### Searching crystals of space group Pbcn that contain oxygen for a crystal with the band gap I need

The question is which of 9 crystals of space group Pbcn that contain oxygen has a band gap of 4.89 eV, within 0.09 eV. The band gap is calculated for one candidate at a time with r2SCAN in VASP. Earlier calculations already give the formation energy for every candidate, as listed here:

```
candidate  formation energy (eV/atom)
ZrO2                           −3.762
PbO2                           −0.999
TiO2                           −3.365
Ga2O3                          −2.040
SiO2                           −2.860
Y2O3                           −3.876
Sc2O3                          −3.823
NbAlO4                         −3.138
GeO2                           −1.828
```

Earlier results for crystals of space group Pbcn that contain oxygen show that those with a higher formation energy mostly have a smaller band gap, which helps guide the choice of the next candidate.

Starting with Sc2O3, the calculation gives 4.13 eV.

The value falls short, so the next choice is Y2O3, whose formation energy of −3.876 eV/atom is lower. Its result is 4.90 eV.

That matches the target of 4.89 eV, and the search ends after two runs.